### A search over films with (001) faces that contain tungsten for a target surface energy

We have 9 films with (001) faces that contain tungsten. We want one with a surface energy of 3.350 J/m², give or take 0.080 J/m². Each candidate is calculated separately with MACE-MPA-0 in MACE 0.3.16. Here is the mean nearest-neighbour distance of each candidate. We know these from earlier calculations.

\begin{tabular}{lrrr}
\hline
candidate & crystal structure & film & mean nearest-neighbour distance (Å) \\
\hline
WSi2(001) & I4/mmm & 11.7 Å & 2.5639 \\
W2Mo(001) & I4/mmm & 18.9 Å & 2.7251 \\
Cr2WSi6(001) & C222 & 6.4 Å & 2.5199 \\
VW2(001) & Fmmm & 19.5 Å & 2.6787 \\
WMoSi4(001) & I4\_1/amd & 3.9 Å & 2.4962 \\
TiWO4(001) & P2/c & 7.3 Å & 1.9100 \\
VW2Si6(001) & Immm & 4.8 Å & 2.4977 \\
Ta2WSi6(001) & C222 & 19.6 Å & 2.5723 \\
IrWO4(001) & P2\_1/c & 7.8 Å & 1.9284 \\
\hline
\end{tabular}

Earlier results for films with (001) faces that contain tungsten show a trend. Those with a larger mean nearest-neighbour distance mostly have a higher surface energy. We use this to guide the choice. We start with WSi2(001). The result is 2.244 J/m². The value is below the target. Next comes a crystal with a larger mean nearest-neighbour distance: W2Mo(001), at 2.7251 Å. Its result is 3.990 J/m². Use the last two results for a linear estimate. It gives a mean nearest-neighbour distance near 2.6660 Å. The best match left is VW2(001), at 2.6787 Å, which gives 3.354 J/m². So VW2(001) is the answer. Its value of 3.354 J/m² lies within the tolerance.